**A screen of crystals of three elements for a given elastic constant C33**

We search among 8 crystals of three elements for one with an elastic constant C33 of 85.5 GPa. A difference of 4.0 GPa is allowed. Each candidate is calculated in turn with revPBE in GPAW. The mean nearest-neighbour distance of every candidate is known from earlier calculations. Here they are.

```
candidate  structure  mean nearest-neighbour distance (Å)
InAlSb2        P-4m2                                2.763
LiInTe2        P-4m2                                2.819
GaAlP2          P3m1                                2.403
Al2SbAs         P3m1                                2.559
GaAlAs2         P3m1                                2.503
Mg4GeSn       P4/mmm                                2.861
GaBP2           P3m1                                2.107
Al2SbAs        P-4m2                                2.574
```

For crystals of three elements, earlier results link mean nearest-neighbour distance and elastic constant C33. Where the mean nearest-neighbour distance is larger, the elastic constant C33 is mostly lower. This helps us pick candidates.

We begin with GaAlP2 and obtain 165.1 GPa. This lies above the target. So we move to a larger mean nearest-neighbour distance. Al2SbAs (P-4m2) has 2.574 Å and gives 86.1 GPa. This is the crystal we want. It took two runs to find it.